Calculations with r2SCAN+rVV10 in the unnamed plane-wave code were used to find which of 9 crystals that contain tin has a density of states near the Fermi level of 0.453 states/eV per atom, within 0.010 states/eV per atom. We calculated one candidate at a time. The geometries come from an earlier relaxation with PBE.

The table below gives the known mean atomic mass for each candidate.

| candidate | mean atomic mass (u) |
|---|---|
| TiSnPb2S6 (Pmm2) | 77.3 |
| AlAg6Sn (Pmm2) | 99.1 |
| FeSnBi2O6 (Cm) | 68.9 |
| SrFe2SnO6 (P4/mmm) | 41.4 |
| TiSnPb2Se6 (Pmm2) | 105.5 |
| ZnNiSn8 (C222) | 107.4 |
| CuAg5Sn2 (Pmm2) | 105.0 |
| CuAu5Sn2 (Pmm2) | 160.7 |
| CuPd5Sn2 (Pmm2) | 104.1 |

Among crystals that contain tin, a higher mean atomic mass mostly goes with a higher density of states near the Fermi level, according to earlier results. We use this to guide the search.

CuPd5Sn2 was calculated first and gave a density of states near the Fermi level of 0.378 states/eV per atom.

Since the value was below the target, we chose a crystal with a higher mean atomic mass. The choice was ZnNiSn8, at 107.4 u, which gave 0.459 states/eV per atom.

It is therefore the crystal that was looked for. The search required two runs.